Crystals of two elements screened for a given minimum direct gap

This search went through 13 crystals of two elements to find one with a minimum direct gap of 2.89 eV, within 0.10 eV, with the minimum direct gap obtained for each candidate in turn from LDA calculations in Elk 10.4.9. The crystal structures had been relaxed beforehand with r2SCAN+D3(BJ).

The known mean atomic mass of each candidate is given below.

| candidate | structure | mean atomic mass (u) |
|---|---|---|
| HBr | Cmc2_1 | 40.46 |
| HgI | I4/mmm | 163.75 |
| SiS2 | Ibam | 30.74 |
| BaS2 | I4/mmm | 67.15 |
| WS2 | P6_3/mmc | 82.65 |
| PI3 | R-3 | 102.92 |
| SbI3 | P6_3 | 125.62 |
| PtS2 | CdI2 type | 86.40 |
| LiCl | rock salt | 21.20 |
| HgBr2 | Cmc2_1 | 120.13 |
| BeS | P-3m1 | 20.54 |
| AlSe | C2/m | 52.98 |
| SnS2 | Ibam | 60.94 |

We used a trend seen in earlier results for crystals of two elements: a higher mean atomic mass mostly went with a smaller minimum direct gap.

First, SbI3 was calculated, giving a minimum direct gap of 1.84 eV. Because the last result was too low, PtS2, with a lower mean atomic mass of 86.40 u, was calculated next and gave 0.73 eV. PtS2 did not follow the rule of thumb, and its result ended further from the target. The mean atomic mass therefore did not fully decide the outcome, and we carried on. Because the last result was too low, SiS2, with a lower mean atomic mass of 30.74 u, was calculated next and gave 2.89 eV. This crystal met the requirement, and no further candidates were checked.